Here is how I searched 12 crystals that contain selenium for a refractive index of 2.19, to within 0.03. Each candidate was calculated separately with PBEsol in VASP. I already had the band gap of every candidate from previous calculations, listed below.

```
candidate      structure  band gap (eV)
Mg3CdSeS3           Pmm2            2.0
SrMgSe2             R-3m            2.1
Li2HSeCl            Imma            3.1
MgSe2               Pa-3            1.6
NaYSe2              R-3m            1.7
Mg4Se3S            Pm-3m            1.9
MgZnSe2           Pmc2_1            1.8
CuAg2SeC3S2N3         Cm            1.9
Mg6TeSe5            P31m            2.4
CuSeCN            P6_3mc            1.8
Rb6TeSe2            Immm            1.8
MgZnSe2              R3m            1.6
```

Earlier results for crystals that contain selenium show that those with a larger band gap mostly have a lower refractive index, so I used that to guide my choice.

First up was MgSe2, at 2.80.

The result exceeded the target, and a candidate with a larger band gap was chosen, Mg6TeSe5 at 2.4 eV. This gave 2.22.

So this is the crystal I was looking for, and I stopped after two runs.